Fe2WMoO8 (P2): determination of the biaxial strain in the (010) plane required for a specified volume per atom

We require the biaxial strain in the (010) plane that brings the volume per atom of Fe2WMoO8 (P2) to 11.22 Å³ (tolerance 0.02 Å³). Runs were made with VASP 6.6.1 at the PBE level. For this study, calculations are possible at -1.6, -0.8, 0, +0.8 and +1.6 % and at no other setting.

A first calculation at 0 % yields 11.13 Å³. Because stretching a crystal usually gives it more volume, a value that is too low points towards +1.6 %. That setting is run next and yields 11.31 Å³.

Drawing a straight line through the two most recent results puts the target near +0.80 %. At +0.8 %, the closest available setting, the result is 11.22 Å³. +0.8 % gives 11.22 Å³, which satisfies the target. In total, three runs were needed.